Y2MoGeS8 (I-4m2): solving for the biaxial strain in the (001) plane at a wanted volume per atom

Calculations with PET-OMat-S in UPET were used to find the biaxial strain in the (001) plane at which the volume per atom of Y2MoGeS8 (I-4m2) is 24.2 Å³, within 0.1 Å³. The setting can only take the values -3, -2, -1 and 0 %.

First run, at 0 %: 25.3 Å³.

The value so far is too high. Since stretching a crystal usually gives it more volume, the next setting to try is −1 %, which gives 24.9 Å³.

A straight-line estimate through the last two runs gives about −2.7 %. Running the nearest setting, −3 %, yields 24.2 Å³.

This meets the target within the tolerance. Total: three runs.